## Pressure required for a target band gap in Na2S (antifluorite)

The question was at which pressure the band gap of Na2S (antifluorite) reached 5.04 eV, within 0.04 eV. It was answered with G0W0@PBE calculations in VASP. All crystals were taken in structures that had already been relaxed with PBEsol. Runs were available for 0, 2, 4 and 8 GPa, and only for these.

At 0 GPa, the starting point, the result was 4.23 eV. Next came 4 GPa, which gave 4.69 eV. It was chosen because the first run, made at an extreme setting, had given a value that was too low, leaving settings on one side only.

Taking a straight line through the previous two runs, the target lay at about 7.0 GPa. 8 GPa was the nearest setting available and gave 5.02 eV. With this the target of 5.04 eV was met within the tolerance, and the search stopped.